We look for the biaxial strain in the (100) plane at which the volume per atom of W4Te3S5 (Cm) reaches 19.649 Å³, within 0.060 Å³, using PBE+D3(BJ) in the unnamed plane-wave code. Runs can only be done at -3.6, -2.4, -1.2 and 0 %.

First, at 0 %: 20.070 Å³.

So far the result is too high. Given that stretching a crystal usually gives it more volume, -2.4 % is the natural next step, and it gives 19.308 Å³.

From a straight line through the two latest results, the target should lie near -1.3 %. The closest setting, -1.2 %, gives 19.683 Å³.

Since this falls within the tolerance, no further run is needed.